# Selecting from crystals of space group P2_1/c by volume per atom

We searched 11 crystals of space group P2_1/c for one with a volume per atom of 37.92 Å³, within 0.90 Å³. Each candidate was calculated in turn with LAK in VASP.

Below, the candidates are listed with their known mean atomic mass.

```json
[
  {"candidate": "TaIrO4", "mean atomic mass (u)": 72.9},
  {"candidate": "BaMgTe4", "mean atomic mass (u)": 112.0},
  {"candidate": "ZrTiO4", "mean atomic mass (u)": 33.8},
  {"candidate": "Ge2O3", "mean atomic mass (u)": 38.7},
  {"candidate": "ZrHfO4", "mean atomic mass (u)": 55.6},
  {"candidate": "TaNbO4", "mean atomic mass (u)": 56.3},
  {"candidate": "Sn2O3", "mean atomic mass (u)": 57.1},
  {"candidate": "Pb2O3", "mean atomic mass (u)": 92.5},
  {"candidate": "CaMgTe4", "mean atomic mass (u)": 95.8},
  {"candidate": "TaVO4", "mean atomic mass (u)": 49.3},
  {"candidate": "RuP4", "mean atomic mass (u)": 45.0}
]
```

Among crystals of space group P2_1/c, a higher mean atomic mass mostly goes with a larger volume per atom, according to earlier results. This trend guided the search. We began with Sn2O3, which gives 14.41 Å³. The result falls short of the target. BaMgTe4, with its higher mean atomic mass of 112.0 u, gives 38.42 Å³. Its value matches 37.92 Å³ within the tolerance, so this crystal is the one we looked for.